We want the biaxial strain in the (11-20) plane at which Zr5HfN6 (P-6m2) has a volume per atom of 11.667 Å³. A deviation of up to 0.040 Å³ is acceptable. The calculations use PET-OMat-S in UPET. The allowed settings are -2.4, -1.2, 0, +1.2 and +2.4 %, and no others.

Step 1: run at 0 %. The value is 12.081 Å³. We have a value that is too high. It is known that stretching a crystal usually gives it more volume. That points the search toward -2.4 %. With -2.4 % we obtain 11.669 Å³. That is close enough to 11.667 Å³. No further run is needed.